Which of 11 crystals of space group P-6m2 that contain copper has a longitudinal speed of sound of 4.619 km/s, within 0.040 km/s? Longitudinal speed of sound is calculated for one candidate at a time with EAM in LAMMPS.

For each candidate, the mean nearest-neighbour distance from earlier calculations is listed below.

```
candidate,mean nearest-neighbour distance (Å)
Co3Cu,2.504
NiCu6Pt,2.518
CoCu3,2.534
CoCu2Ag,2.566
Al3Cu5,2.456
CoCuAg2,2.719
Co3Cu5,2.357
Co2CuAg,2.559
Co5Cu3,2.511
Cu7Au,2.589
Co2NiCu,2.502
```

In earlier results for crystals of space group P-6m2 that contain copper, mean nearest-neighbour distance and longitudinal speed of sound mostly move in opposite directions: a larger mean nearest-neighbour distance means a lower longitudinal speed of sound. This informs which candidate is tried.

The first candidate is NiCu6Pt. Its longitudinal speed of sound is 4.402 km/s. Too low. Next candidate with a smaller mean nearest-neighbour distance: Al3Cu5 (2.456 Å), result 4.606 km/s. The crystal sought has been found, after two runs.